We seek, among 11 boron-doped crystals that contain oxygen, a crystal whose change in volume per atom equals -3.3 % to within 0.3 %. Each candidate is computed in turn with MACE-MPA-0 in MACE.

Previously calculated values of the distance to the site's neighbours for all candidates are collected in the table that follows.

| candidate | crystal structure | defect | mean distance to neighbours (Å) |
|---|---|---|---|
| ScGaSiGeO7 | P1 | B-doped, cell of 44 atoms | 1.5025 |
| SnSiO4 | Cmmm | B-doped, cell of 24 atoms | 1.9526 |
| MgZnGe2O6 | R3 | B-doped, cell of 40 atoms | 2.1701 |
| Si3SnO8 | Cmmm | B-doped, cell of 24 atoms | 1.8216 |
| WGe2SnO8 | Cmm2 | B-doped, cell of 24 atoms | 2.0622 |
| SiCO4 | C222_1 | B-doped, cell of 24 atoms | 1.4800 |
| MgZn3Cd2O6 | P3m1 | B-doped, cell of 36 atoms | 1.5473 |
| Si3GeO8 | Cmmm | B-doped, cell of 48 atoms | 1.9573 |
| CaSiO3 | P-1 | B-doped, cell of 30 atoms | 1.5010 |
| SiGeO4 | P-42_1m | B-doped, cell of 24 atoms | 1.9683 |
| BeO | P4_2/mnm | B-doped, cell of 32 atoms | 1.5034 |

Guided by earlier results for boron-doped crystals that contain oxygen, in which a larger distance to the site's neighbours mostly accompanies a larger change in volume per atom, the search picks candidates accordingly.

1. Starting with B-doped Si3SnO8 yields 4.3 %.
2. A smaller distance to the site's neighbours is needed, and B-doped SiCO4 (1.4800 Å) is calculated next, returning -8.0 %.
3. From a straight line through the two latest points, the target lies near a distance to the site's neighbours of 1.6105 Å. We calculate B-doped MgZn3Cd2O6, at 1.5473 Å, and obtain -3.4 %.

Since this agrees with the target of -3.3 %, the search ends with this crystal.